Among 10 crystals of space group P-6m2 that contain chlorine, a crystal with a band gap of 0.51 eV, within 0.10 eV, is sought. Candidates are calculated one after the other with LDA in CP2K. Before the values were calculated, the structures were relaxed with PBE. Known values of the mean atomic mass are available for every candidate, as listed here.

```
candidate,mean atomic mass (u)
In3ICl2,90
Mn2SbCl,67
Tl3ICl2,135
Mn2PCl,44
Mn2BiCl,89
Mn2AsCl,55
K3ICl2,53
Sc2Ni2N3Cl3,36
Cs6IClO2,99
Cs3ICl2,99
```

For crystals of space group P-6m2 that contain chlorine, it is known from earlier results that a higher mean atomic mass mostly goes with a larger band gap. Candidates are chosen with this in mind.

1. A first calculation was made for In3ICl2, giving 1.07 eV.
2. Since the result was too high, Mn2SbCl was chosen next for its lower mean atomic mass of 67 u. A value of 0.45 eV was obtained.

With this result, the crystal sought is identified, and the search is stopped.